# Finding the strain along [110] under uniaxial stress that gives AlGa4Co5 (P4/mmm) its wanted uniaxial stress

Calculations with r2SCAN+rVV10 in the unnamed code tell us at which strain along [110] under uniaxial stress the uniaxial stress of AlGa4Co5 (P4/mmm) equals -3.838 GPa within 0.400 GPa. The available runs use -1.5, -0.75, +0.75 and +1.5 %, and nothing lies in between.

We start at -0.75 % and obtain -2.067 GPa.

At this point the value is too high. The next run uses -1.5 %, because more stretching needs more tensile stress, and it gives -4.056 GPa. That is close enough to the target of -3.838 GPa, and the search ends here.